9 crystals of space group Pmma that contain nickel are candidates. Target formation energy: -0.06 eV/atom, within 0.01 eV/atom. Each is calculated in turn with MACE-MPA-0 in MACE. The table gives the volume per atom of each candidate, taken from earlier calculations.

```
candidate   volume per atom (Å³)
Fe2NiCuPt4                 13.87
NiMo                       13.15
FeCoNi2                    11.21
Fe3Ni2Pt                   12.35
Y2MnCo2Ni                  15.82
InNi2Sb                    17.65
HfNi2Si                    13.58
Ni2BC                       7.80
Ni3PdSiGe                  12.55
```

Earlier results for crystals of space group Pmma that contain nickel show that those with a larger volume per atom mostly have a lower formation energy. This guides the choice.

Start with Y2MnCo2Ni. Its formation energy is -0.19 eV/atom.

That is too low, so the next candidate has a smaller volume per atom: Fe2NiCuPt4, with 13.87 Å³. It gives -0.20 eV/atom.

The result for Fe2NiCuPt4 goes the wrong way. Volume per atom does not decide everything. Search goes on. To bring the value up, I turned to a crystal with a smaller volume per atom. That was Ni3PdSiGe, at 12.55 Å³, which gave -0.39 eV/atom.

Against the rule of thumb, Ni3PdSiGe lies further from the target. Volume per atom is not the whole story. Continuing. Since the result was too low, we chose FeCoNi2, with a smaller volume per atom (11.21 Å³). Its result was -0.06 eV/atom.

This crystal meets the target of -0.06 eV/atom within tolerance. Search ends.